The question is which of 10 crystals of four elements has a formation energy of −1.39 eV/atom, within 0.10 eV/atom. We calculate the formation energy for one candidate at a time, with MACE-MPA-0 in MACE. The following table gives, for each candidate, the mean nearest-neighbour distance as found in earlier calculations.

| candidate | mean nearest-neighbour distance (Å) |
|---|---|
| Hf2NbCN2 (I4mm) | 2.22 |
| Cd2BiTe6N (P31m) | 2.62 |
| Ge4TeSeS2 (I-4m2) | 2.72 |
| CaLa2SnO6 (P2_1/c) | 2.18 |
| Sr2TiSnO6 (P4/m) | 2.12 |
| Nb2VCN2 (Immm) | 2.13 |
| ZrTiV4Si12 (P2) | 2.50 |
| Sr2TaAlS6 (C2/m) | 2.53 |
| KNa3Br2O (Immm) | 2.51 |
| TaNbRuW (F-43m) | 2.77 |

Previous results for crystals of four elements suggest a rule we can use here: a larger mean nearest-neighbour distance mostly comes with a higher formation energy. We pick candidates accordingly.

The first candidate is Ge4TeSeS2. Its formation energy comes out as −0.15 eV/atom.

We are above the target and go to a smaller mean nearest-neighbour distance: the calculation for ZrTiV4Si12, with a mean nearest-neighbour distance of 2.50 Å, yields −0.47 eV/atom.

The result is above the target. We therefore choose a candidate with a smaller mean nearest-neighbour distance, namely Hf2NbCN2 (2.22 Å), and obtain −1.34 eV/atom.

That meets the target of −1.39 eV/atom, so the search stops with this crystal.